Which of the crystals of space group Pm has the wanted band gap

This record follows a search through 12 crystals of space group Pm for a band gap of 0.40 eV, within 0.10 eV. Each candidate is calculated in turn with PBEsol, using GPAW 26.7.0.

The table below lists the formation energy of each candidate, taken from earlier calculations.

| candidate | formation energy (eV/atom) |
|---|---|
| TaNbV2O10 | -2.439 |
| TiSi5N8 | -1.158 |
| ZrSi5N8 | -1.107 |
| MgCd5Se3S3 | -0.710 |
| CsSrBr2Cl | -2.212 |
| HfSi5N8 | -1.113 |
| Zn7CdTe4Se2S2 | -0.507 |
| Fe3CoNi6Pt2 | -0.082 |
| ScRh6Te2C2 | -0.140 |
| Ni2PdPtSi4 | -0.623 |
| Nb3Co3Si2GeSn | -0.340 |
| Ni6Pd2Si7Ge | -0.544 |

In earlier results for crystals of space group Pm, the band gap was mostly smaller when the formation energy was higher. The next candidate is chosen with this in mind. For the first candidate, MgCd5Se3S3, the band gap comes out as 0.91 eV. The value is too high, which points to a higher formation energy. The next choice, Zn7CdTe4Se2S2 at -0.507 eV/atom, yields 0.38 eV. So this is the crystal that was looked for, and no further candidates need to be checked.